### Selection of a crystal with a prescribed mean nearest-neighbour distance from crystals that contain vanadium

This entry documents a search among 12 crystals that contain vanadium for a mean nearest-neighbour distance of 2.7346 Å (tolerance 0.0200 Å), evaluating candidates individually with MACE-MPA-0 in MACE. The mean atomic mass, known for all candidates, is given in the table below.

| candidate | mean atomic mass (u) |
|---|---|
| VCr2 (cubic Laves) | 51.64 |
| VCo2MoSi2 (Pmn2_1) | 53.49 |
| HfTi4V2N7 (R3m) | 40.71 |
| VAs2 (P6_222) | 66.93 |
| VMo (Cmmm) | 73.45 |
| V2CoAu (P4/mmm) | 89.45 |
| TaV (Cmmm) | 115.95 |
| VFeSi2 (P2_1) | 40.74 |
| TaVO5 (I4mm) | 44.56 |
| Ta4V (Fmmm) | 154.95 |
| Zr3VCN3 (Amm2) | 47.33 |
| V6CoNi (Pm-3) | 52.91 |

Among crystals that contain vanadium, a higher mean atomic mass has mostly gone with a larger mean nearest-neighbour distance in earlier results, and the search uses this as a guide.

The search starts with VCo2MoSi2, which gives 2.3333 Å.

Since the result is below target, TaV is chosen for its higher mean atomic mass of 115.95 u. It gives 2.6783 Å.

This result is too low. A crystal with a higher mean atomic mass is therefore next. This is Ta4V, with a mean atomic mass of 154.95 u. It gives 2.7410 Å.

The result is close enough to 2.7346 Å, so this is the crystal that was looked for. The search took three runs.